### Tuning the density of AlBAsN (P-6m2) by share of As replaced by P

This search looks for the share of As replaced by P at which the density of AlBAsN (P-6m2) hits 2.421 g/cm³ to within 0.050 g/cm³, using LDA as implemented in VASP. Calculations can be done at 0, 25, 50, 75 and 100 %, and at no other setting.

Our first setting is 25 %. It gives 3.278 g/cm³. Above target. To learn which way the value moves, we run at 50 % as well and obtain 3.012 g/cm³. The last step went the right way but not far enough, so we go further, to 100 %. It gives 2.450 g/cm³. That meets the target of 2.421 g/cm³ within the tolerance, so no further runs are needed.

Below is the full list of runs, in the same order as they were made.

| share replaced (%) | density (g/cm³) |
|---|---|
| 25 | 3.278 |
| 50 | 3.012 |
| 100 | 2.450 |